The aim is to identify, among 11 films that contain arsenic, a crystal with a work function of 4.227 eV within 0.040 eV, calculating the work function of one candidate after another with PBEsol in GPAW.

For each candidate the mean nearest-neighbour distance is already known from earlier calculations, and these values are collected in the following table.

```
candidate        crystal structure                     film  mean nearest-neighbour distance (Å)
BaFe2As2(101)               I4/mmm                    3.7 Å                               2.5178
MoSiAs(001)                      –   8 Å, As at the surface                               2.6143
MnAs(100)                     Pnma                    8.1 Å                               2.4099
KCo2SbAs(100)                 I4mm                    3.8 Å                               2.5223
CaAs(10-10)                  P-62m                   18.0 Å                               2.7769
CdSn2As2(11-20)               R-3m                    8.1 Å                               2.6907
LuYAs2(001)                      –  12 Å, Lu at the surface                               2.8054
Ga3In2As5(100)                  C2                    4.6 Å                               2.5817
ZnGeAsP(11-20)                 R3m                    5.9 Å                               2.3198
Ru2AsP(010)                 Pmn2_1                    5.6 Å                               2.3713
CuAgAs2S2(100)              Pmn2_1                    7.6 Å                               2.2787
```

Earlier results for films that contain arsenic show that those with a larger mean nearest-neighbour distance mostly have a smaller work function, and this guides the choice of candidates.

The crystal CaAs(10-10) comes first, and its work function turns out to be 3.109 eV.

That is too low, so a crystal with a smaller mean nearest-neighbour distance is chosen next: MnAs(100), whose mean nearest-neighbour distance is 2.4099 Å. It gives 4.877 eV.

By a linear estimate from the last two results, the target corresponds to a mean nearest-neighbour distance near 2.5448 Å. The closest remaining candidate is KCo2SbAs(100) (2.5223 Å), which yields 4.261 eV.

This result lies within the tolerance, and the crystal is the one sought.